Which of the crystals of space group I-4 that contain tellurium has the wanted density

We look among 11 crystals of space group I-4 that contain tellurium for one with a density of 4.373 g/cm³, within 0.050 g/cm³. Each candidate is calculated separately with PBEsol in VASP 6.6.1. The table lists the mean atomic mass of the candidates, which is known in advance.

```
candidate	mean atomic mass (u)
InTlTeS4	82.15
CdCuAgSiTe4	102.79
Ga2CdTe4	108.89
Hg5Te4Se	159.23
GaCu2BTe4	89.75
CdCuAgGeTe4	108.36
LiCuHgPbTe4	123.58
AlGaAg2Te4	102.86
Zn5Te4Se	91.63
Li2AlGaTe4	77.62
Cd5Te4Se	115.14
```

Earlier results for crystals of space group I-4 that contain tellurium show that those with a higher mean atomic mass mostly have a higher density. We use this to decide which candidate to try next.

We start with GaCu2BTe4 and obtain 6.232 g/cm³. The value exceeds the target, so Li2AlGaTe4, with a lower mean atomic mass of 77.62 u, comes next and gives 4.377 g/cm³. The search ends here, since this is the crystal we wanted.